The task is to find the strain along [110] under uniaxial stress at which Zn2Au (I4/mmm) has a minimum optical phonon frequency of 92.34 cm⁻¹. A result within 0.70 cm⁻¹ counts. We use PET-MAD-S 1.6 in UPET 0.3.1. The answer must come from the settings we can actually run. Those are 0, +0.75, +1.5 and +2.25 %, and only those.

We start at +0.75 %. The result is 101.73 cm⁻¹. The value is above the target. With a single point we cannot yet see the direction. We try +1.5 %. The result is 97.13 cm⁻¹.

From a straight line through the last two results, we expect the target near +2.28 %. The nearest setting on offer is +2.25 %. There we get 92.61 cm⁻¹. That meets the tolerance. No further runs are needed.